**Tuning the lattice parameter a of SiS2 (I-42d) through the pressure**

In this section I look for the pressure that brings the lattice parameter a of SiS2 (I-42d) to 5.4120 Å, within 0.0300 Å, with calculations done in the unnamed plane-wave code at the PBEsol level. Only the settings 0, 1.5, 3 and 6 GPa were available for the runs.

The search begins at 0 GPa, where the result is 5.5019 Å. It is known that pressure usually shortens the lattice parameters. As the current value was too high, this pointed towards 1.5 GPa, and that run returned 5.3431 Å. Neither 0 GPa nor 1.5 GPa meets the tolerance, although the target of 5.4120 Å lies between their results and the two settings are neighbours. The closest result is 5.3431 Å, from 1.5 GPa. Drawing a straight line between both results gives about 0.8 GPa for the target.